We want to find, among 9 crystals of space group R-3m that contain nitrogen, one with a band gap of 0.7 eV, give or take 0.1 eV. Candidates are calculated one after another with SCAN in GPAW. Before these calculations, all structures had been relaxed using PBE.

The table below gives the mean atomic mass of each candidate, which is already known.

```
candidate  mean atomic mass (u)
ScGaN2                       36
ZnSnN2                       53
GaInN2                       53
InBiN2                       88
ScInN2                       47
ScAlN2                       25
InAlN2                       42
ZnGeN2                       42
ZnSiN2                       30
```

Among crystals of space group R-3m that contain nitrogen, a higher mean atomic mass has mostly gone with a smaller band gap in earlier results. We use this to choose the next candidate.

Starting with InAlN2, the result is 2.1 eV. The result is too high. Choosing a higher mean atomic mass, we take InBiN2, whose mean atomic mass is 88 u, and get 0.0 eV. Since the value is too low, a crystal with a lower mean atomic mass comes next. That is ZnSnN2, at 53 u, and it yields 0.8 eV. This is the crystal we were looking for, so the search ends here.